I tried to identify which of 13 crystals that contain iron has a mean nearest-neighbour distance matching 2.467 Å within 0.020 Å. For this I ran PBEsol calculations in VASP, one candidate at a time.

For every candidate the mean atomic mass was known beforehand, as shown in the table.

| candidate | mean atomic mass (u) |
|---|---|
| FeS2 (Pnnm) | 39.99 |
| GaFe2O4 (Imma) | 35.06 |
| Fe2Ni3Ru (P4/mmm) | 64.81 |
| AlFe3Co2Ni2 (I4mm) | 53.72 |
| Ba2FeTe3 (P-6) | 118.88 |
| Mn3Fe3Ge2 (P-6m2) | 59.70 |
| FeCoNi6 (Pmm2) | 58.37 |
| Fe3Mo (Fm-3m) | 65.87 |
| BaFeO3 (cubic perovskite) | 48.23 |
| MnFe2CoB2 (Cmm2) | 41.20 |
| TiInFeCo (F-43m) | 69.37 |
| Fe3Co (Immm) | 56.62 |
| Nd2FeCoO6 (P4/mmm) | 49.93 |

Among crystals that contain iron, a higher mean atomic mass mostly goes with a larger mean nearest-neighbour distance, according to earlier results. This helped me decide which candidate to try.

My first calculation was for GaFe2O4, with a result of 1.937 Å.

Since the result was below the target, I moved to a higher mean atomic mass and tried TiInFeCo (69.37 u), which gave 2.585 Å.

I drew a straight line through my last two results, which reaches the target at a mean atomic mass of roughly 63.12 u. I therefore chose Fe2Ni3Ru, whose mean atomic mass is 64.81 u, and got 2.491 Å.

To bring the result down, I went to Mn3Fe3Ge2, which has a lower mean atomic mass (59.70 u). Its result was 2.472 Å.

This crystal matches the target of 2.467 Å within the tolerance, which ended my search.